Here the question is which crystal among 9 crystals of space group C2/m reaches a band gap of 1.20 eV, within 0.10 eV. We calculate the band gap candidate by candidate with PBE+U in VASP. All calculations start from structures that were relaxed with PBE in a previous step. The following table shows the known mean atomic mass of all candidates.

```
candidate  mean atomic mass (u)
Cd2As2O7                  44.24
NaCrO2                    26.75
Nb2VWO8                   45.72
ZnSnO3                    46.42
ZnWO3                     59.44
ZnSiO3                    28.29
Nb2WMoO8                  49.47
ZnGeO3                    37.20
NaMnO2                    27.48
```

We can guide the search with a trend seen in earlier results for crystals of space group C2/m: where the mean atomic mass is higher, the band gap is mostly smaller.

The calculation for Cd2As2O7, our first candidate, yields 1.54 eV.

Since we are above the target, the next candidate should have a higher mean atomic mass. We choose Nb2WMoO8, whose mean atomic mass is 49.47 u, and get 0.00 eV.

A straight line through the last two results puts the target at a mean atomic mass of about 45.39 u. Of the candidates left, Nb2VWO8 is closest, at 45.72 u. It gives 0.00 eV.

After three runs, the search ends without a match. Judging by the results so far and the rule that guided the search, the crystal we want should have a mean atomic mass between 44.24 u and 45.72 u, yet none of the untried candidates falls in that range. The closest result was that of Cd2As2O7, at 1.54 eV.